**Selecting from crystals that contain titanium by mean nearest-neighbour distance**

Which of 12 crystals that contain titanium has a mean nearest-neighbour distance of 1.9422 Å, to within 0.0300 Å? Each candidate is calculated in turn with r2SCAN in the unnamed code.

Known values of mean atomic mass for the candidates are as follows.

| candidate | structure | mean atomic mass (u) |
|---|---|---|
| Ti2VCN2 | P3m1 | 31 |
| TiZnO3 | Pna2_1 | 32 |
| ZrTi6MoS16 | Immm | 41 |
| TiSi4GeN8 | Pm | 25 |
| TiSb2 | I4/mcm | 97 |
| TiNbO4 | Cmmm | 34 |
| TiPb2O6 | C222 | 62 |
| TiNbCN | Pmm2 | 42 |
| MgTi2GeO6 | R3 | 29 |
| Sr2TiSnO6 | P4/mmm | 44 |
| Ti2VGe6 | C222 | 65 |
| Ti2PtRh | P4/mmm | 98 |

Candidates are picked using a trend seen in earlier results for crystals that contain titanium, where a higher mean atomic mass mostly goes with a larger mean nearest-neighbour distance.

1. TiNbO4 is tried first and gives 1.9856 Å.
2. The value is above the target. The next candidate has a lower mean atomic mass: Ti2VCN2, at 31 u, which gives 2.0844 Å.
3. For Ti2VCN2 the result moves away from the target, which shows that the mean atomic mass does not decide everything. As the result is too high, the search moves to a lower mean atomic mass, choosing TiSi4GeN8 (25 u). This gives 1.7492 Å.
4. On a linear estimate, the target corresponds to a mean atomic mass near 28 u. Among the remaining crystals MgTi2GeO6 is closest, at 29 u, and its result is 1.9375 Å.

This crystal is therefore the one that was looked for, and no further candidates need checking.